Search over pressure for a wanted volume per atom of In4BrCl3 (P4/mmm)

For In4BrCl3 (P4/mmm), the pressure was sought at which the volume per atom equals 23.8 Å³, within 0.1 Å³. The answer was obtained from PBEsol calculations in VASP 6.6.1. Runs can only be carried out at the following settings: 0, 1.5, 3 and 4.5 GPa.

At 3 GPa, the first run gave 24.6 Å³. It is known that pressure lowers the volume per atom. With the current value too high, the search was therefore moved to 4.5 GPa, where 23.8 Å³ was found. This lies within the tolerance, and the search was stopped after two runs.